Adjusting biaxial strain in the (001) plane to reach a chosen mean nearest-neighbour distance in TaNbSe8 (P422)

Goal: a mean nearest-neighbour distance of 2.524 Å (tolerance 0.002 Å) for TaNbSe8 (P422), by adjusting the biaxial strain in the (001) plane. Method: PET-OMAD-S in UPET 0.3.1. I can only run calculations at the following settings: -2.25, -1.5, -0.75 and 0 %.

Starting point: −0.75 %, result 2.543 Å.
The value so far is too high. Since stretching a crystal usually moves its atoms apart, I moved to −2.25 %, which gave 2.523 Å.
The result lies within the tolerance of the target, so no further runs are needed.